For 11 crystals of space group P4/mmm that contain arsenic, the elastic constant C11 is computed candidate by candidate with PET-OMat-S in UPET until one reaches 113 GPa within 7 GPa. Earlier calculations give the mean nearest-neighbour distance of each candidate:

| candidate | mean nearest-neighbour distance (Å) |
|---|---|
| Mg4As2S | 2.640 |
| Mg4PbAs2P2 | 2.660 |
| KPd2As2 | 2.739 |
| Mn3NiAs | 2.391 |
| NaLaAsI | 3.095 |
| CsHg4As3 | 2.946 |
| AlGeAsSe | 2.709 |
| Zn4As2S | 2.565 |
| Al2SbAs | 2.772 |
| Ba2VAsO6 | 2.155 |
| Ca6AsPN2 | 2.566 |

Previous results for crystals of space group P4/mmm that contain arsenic establish a tendency for the elastic constant C11 to be lower where the mean nearest-neighbour distance is larger. The search makes use of this.

For AlGeAsSe, the first candidate, the calculated elastic constant C11 is 131 GPa. Since the result is too high, the next candidate has a larger mean nearest-neighbour distance. Al2SbAs, with 2.772 Å, gives 85 GPa. Linear estimate: mean nearest-neighbour distance of about 2.734 Å. Among the remaining candidates, KPd2As2 (2.739 Å) is nearest and yields 115 GPa. As this result lies within tolerance of the target value, this crystal is the one sought.